# Selecting among crystals that contain aluminium by density

Calculations with the unnamed plane-wave code at the HSE06 level are applied to 11 crystals that contain aluminium, one at a time, to find a crystal whose density is 4.159 g/cm³ within 0.100 g/cm³.

The table below gives the mean atomic mass of each candidate, which is known beforehand.

| candidate | structure | mean atomic mass (u) |
|---|---|---|
| Al2NiAg | Heusler | 55.1 |
| AlIr7 | I4/mmm | 171.6 |
| AlAuTe2 | I-42d | 119.8 |
| AlIn3P3N | P3m1 | 59.8 |
| Al2Ni | antifluorite | 37.6 |
| AlIn3Sb3N | P3m1 | 93.8 |
| Cr2Al | I4/mmm | 43.7 |
| Al2Pd | P-62m | 53.5 |
| AlIn3Se4 | Pm-3m | 85.9 |
| AlGa3P2N2 | I4/mmm | 40.8 |
| Sc3AlN4 | P-43m | 27.2 |

Since earlier results for crystals that contain aluminium show that those with a higher mean atomic mass mostly have a higher density, the mean atomic mass of each candidate offered a guide to where its density would lie.

The first calculation, for AlIn3Sb3N, returns 5.502 g/cm³. As the result exceeds the target, the search turns to a crystal with a lower mean atomic mass, namely AlIn3Se4 (85.9 u), and obtains 5.962 g/cm³. Against expectation, AlIn3Se4 takes the search further from the target, showing that the mean atomic mass does not account for everything. Because the last value is too high, Al2NiAg is chosen next for its lower mean atomic mass of 55.1 u, yielding 6.572 g/cm³. Contrary to the guiding rule, the result for Al2NiAg lies further from the target, so factors other than the mean atomic mass also play a part. As the result exceeds the target, the search turns to a crystal with a lower mean atomic mass, namely Al2Ni (37.6 u), and obtains 4.172 g/cm³. The crystal thus satisfies the requirement, and the search concluded after four runs.